## What biaxial strain in the (001) plane gives K3Sb (Fm-3m) the minimum direct gap we want?

The aim is to find the biaxial strain in the (001) plane that gives K3Sb (Fm-3m) a minimum direct gap of 0.796 eV, within 0.007 eV. This is worked out with a series of calculations using PBEsol in Quantum ESPRESSO 7.5. The possible settings are 0, +1.2, +2.4 and +3.6 %. Runs at other values are not an option.

To begin with, a run at 0 % gives 0.889 eV. The opening run sat at one end of the range of settings, and its value was too high. With only one direction left to explore, we move to +2.4 %, which produces 0.793 eV. With this result inside the tolerance, the search is complete after two runs.